Target minimum direct gap within a group of crystals of three elements

Search over 12 crystals of three elements for a minimum direct gap of 2.0 eV, within 0.1 eV. Method: HSE06. Program: VASP. One candidate per run. Geometries were not relaxed here. They were taken from a relaxation with LDA.

Candidates and their known mean atomic mass:

\begin{tabular}{lrr}
\hline
candidate & structure & mean atomic mass (u) \\
\hline
GeSnO4 & Cmmm & 42.56 \\
GaInN2 & P3m1 & 53.14 \\
FeRuSe4 & P2/m & 78.80 \\
Al3BAs4 & R3m & 48.93 \\
Li2MnO3 & C2/m & 19.47 \\
SrTiO3 & cubic perovskite & 36.70 \\
ScAl3N4 & P-43m & 22.74 \\
FeRuS4 & P2/m & 47.53 \\
Li8SnO6 & P6\_3cm & 18.01 \\
BiSeI & Pnma & 138.28 \\
Mg3Te2Se & P3m1 & 67.85 \\
Zn3Te2Se & P3m1 & 88.39 \\
\hline
\end{tabular}

For crystals of three elements, earlier results indicate that the minimum direct gap is mostly smaller where the mean atomic mass is higher. The search uses this to decide which candidate to try.

The search starts with Mg3Te2Se. The result is 2.9 eV.

Too high. Next is a crystal with a higher mean atomic mass, Zn3Te2Se at 88.39 u. Result: 1.8 eV.

A straight line through the last two points meets the target near a mean atomic mass of 84.66 u. Among those left, FeRuSe4 is nearest with 78.80 u. Its result is 2.0 eV.

This is the crystal searched for. The search ends.